Searching crystals that contain barium for a crystal with a given formation energy

The search covers 14 crystals that contain barium and stops at one whose formation energy is -1.476 eV/atom, within 0.100 eV/atom. Calculations use PBEsol in GPAW, one candidate per run. The table below gives the known mean atomic mass for every candidate.

```
candidate	structure	mean atomic mass (u)
BaLu2Hf	P-6m2	166.4
BaZrSi2O7	Imma	36.1
Ba2CoHgO4	P4/mmm	74.8
BaTe2S	P-42_1m	106.1
BaCaZrHfO6	Pmmm	54.3
BaNi2As2O8	R-3	41.0
BaSi2	Pnma	64.5
BaNi2Bi2O8	R-3	61.6
BaCdC2O6	R-3m	37.0
BaSi	Cmcm	82.7
BaSnO3	cubic perovskite	60.8
BaVS3	P6_3/mmc	56.9
BaNi2SbAs	I4mm	90.3
BaZn3Ga	I4mm	80.6
```

Earlier results for crystals that contain barium show that those with a higher mean atomic mass mostly have a higher formation energy. The search uses this to choose the next candidate.

1. The search starts with BaZrSi2O7, which gives -2.764 eV/atom.
2. Since the value is below the target, a crystal with a higher mean atomic mass is chosen next. This is BaZn3Ga, at 80.6 u, and it gives -0.242 eV/atom.
3. A straight line through the last two results puts the target at a mean atomic mass of about 58.8 u. Of the remaining candidates, BaVS3 comes nearest, at 56.9 u, and gives -1.442 eV/atom.

This crystal meets the target of -1.476 eV/atom, found after three runs.